## Tuning the minimum direct gap of BP (zinc blende) through the strain along [111] under uniaxial stress

The aim is to find the strain along [111] under uniaxial stress at which the minimum direct gap of BP (zinc blende) reaches 4.21 eV within 0.01 eV. Each run uses G0W0@PBE in VASP 6.6.1. Before these calculations, the structures were relaxed with PBEsol. Only the settings -1.5, -1, -0.5 and 0 % are available for calculation.

A first calculation at 0 % gives 4.33 eV. At the starting setting, which lies at one end of the range, the value came out too high. All remaining candidates lie on one side of this setting. Of these, -1 % was run next. Its result is 4.21 eV. This result matches the target of 4.21 eV within the tolerance. The search ends here, after two runs.